Birefringence of MgSe (rock salt) as a function of strain along [001] under uniaxial stress

Which strain along [001] under uniaxial stress gives MgSe (rock salt) a birefringence of 0.0006, to within 0.0010? Calculations with r2SCAN+D3(BJ) in the unnamed plane-wave code are used to find out. Consider only 0, +1.2, +2.4 and +3.6 %, since runs at any other setting are not possible here.

Start with +2.4 %. The result is 0.0160. The first value lies above the target. A second run at +1.2 % is needed to find the direction, and it yields 0.0083. A straight line through the last two runs reaches the target at about 0.0 %. The nearest available setting is 0 %, which gives 0.0000. This meets the target of 0.0006 within the tolerance. The search ends after three runs.